At what biaxial strain in the (0001) plane does ZrMoN2 (P-6m2) reach a volume per atom of 10.969 Å³, within 0.020 Å³? Calculations with PBE in CP2K can answer that, as follows. Runs can be set up at -1.5, -0.75, 0, +0.75 and +1.5 %, but not at any setting other than these.

The first calculation is at 0 % and yields 11.216 Å³.

Here it helps to recall that stretching a crystal usually gives it more volume. The value is currently too high, so the next run uses -1.5 % and gives 10.974 Å³.

That falls within the tolerance around the target, which ends the search.